For CaF2 (rutile), the question is which biaxial strain in the (001) plane gives a band gap of 6.673 eV, within 0.005 eV. Calculations with PBE, run in VASP, are used to answer it. Calculations are available only at the following settings: 0, +1.2, +2.4 and +3.6 %.

We begin at +3.6 %, where the calculation gives 6.639 eV.

Run one used an extreme setting and fell short of the target. With only one direction left to try, +1.2 % came next and gave 6.707 eV.

A linear estimate from the last two results puts the target near +2.4 %. We run the closest available setting, +2.4 %, and obtain 6.676 eV.

This is within the tolerance, so the search ends here.